The task is to find, among 9 crystals that contain mercury, one with an effective electron mass of 0.063 mₑ, within 0.008 mₑ. Candidates are calculated one by one with PBEsol in FLEUR MaX-R8.1.

Earlier calculations give the band gap of each candidate:

| candidate | band gap (eV) |
|---|---|
| HgPbSe2 (P3m1) | 0.3 |
| MgHgS2 (R3m) | 0.7 |
| CaHgF4 (Cmmm) | 2.5 |
| ZnHgS2 (R3m) | 0.3 |
| HgF2 (fluorite) | 0.8 |
| BeHgS2 (P-4m2) | 1.1 |
| MgHgS2 (P-4m2) | 1.1 |
| ZnHgS2 (P3m1) | 0.4 |
| Mg2HgSeS2 (P3m1) | 0.6 |

In crystals that contain mercury, the effective electron mass is mostly larger where the band gap is larger. Earlier results show this, and we use it to choose. First candidate: MgHgS2 (R3m), giving 0.101 mₑ. The last result is too high. So a crystal with a smaller band gap is next: Mg2HgSeS2, with 0.6 eV. It gives 0.108 mₑ. For Mg2HgSeS2 the value went the wrong way. The rule of thumb failed here. The band gap is not the only factor. The search continues. Since the result is too high, the next candidate has a smaller band gap. This is ZnHgS2 (P3m1), with 0.4 eV. Its result: 0.064 mₑ. The tolerance is met, so this is the crystal we wanted.